**Finding a chosen electron affinity among films that contain tellurium**

Using VASP with PBE, candidates among 10 films that contain tellurium are calculated one by one until one has an electron affinity of 3.975 eV, within 0.040 eV. The crystal structures were relaxed beforehand with PBEsol.

Listed here: band gap for every candidate, taken from earlier calculations.

```
candidate           crystal structure                    film  band gap (eV)
SnPb4TeSe4(11-20)                 R3m                   6.5 Å            0.4
CdPbTeSe(11-20)                   R3m                   4.3 Å            1.5
GePb4Te4Se(11-20)                 R3m                   8.8 Å            0.8
MgCd4Te2Se3(11-20)                R3m                   8.8 Å            1.6
ZnCdHgTe3(010)                   Imm2                   6.7 Å            1.2
Cd4HgTe5(100)                    Imm2                   9.2 Å            1.3
IrSbTe(100)                    Pca2_1                  12.8 Å            0.2
Zn6Te5Se(100)                      C2                  19.1 Å            1.5
Pb5Te2S3(11-20)                  R-3m                   8.6 Å            1.0
SrZnTe2(110)                        –  9 Å, Zn at the surface            0.2
```

Earlier results for films that contain tellurium show that those with a larger band gap mostly have a smaller electron affinity. This guides the choice.

The first calculation, for Zn6Te5Se(100), gives 3.661 eV.

The result is below target. Next comes ZnCdHgTe3(010), whose band gap is smaller at 1.2 eV, and it gives 3.772 eV.

On a linear estimate, the required band gap is about 0.7 eV. The nearest remaining crystal, GePb4Te4Se(11-20) with 0.8 eV, gives 3.900 eV.

The result lies below the target. The next candidate therefore has a smaller band gap: SnPb4TeSe4(11-20), at 0.4 eV, which gives 3.967 eV.

Match found. The search ends with this crystal.